The task: find the biaxial strain in the (001) plane at which Ga3AlN4 (P-43m) has an in-plane stress of 2.582 GPa, give or take 0.500 GPa. Each trial is a PET-OMat-S calculation run in UPET 0.3.1. For this exercise, a calculation can be done at -2, -1, +1 and +2 %, but not in between or beyond these values.

We start at -2 %. The result is -5.749 GPa. The value so far is too low. Since more stretching needs more tensile stress, the next setting should be -1 %. It gives -2.791 GPa.

A linear estimate from the last two runs puts the target at roughly +0.8 %. The nearest setting we can use is +1 %, which gives 2.565 GPa. That is within the tolerance of the target, so no further runs are needed.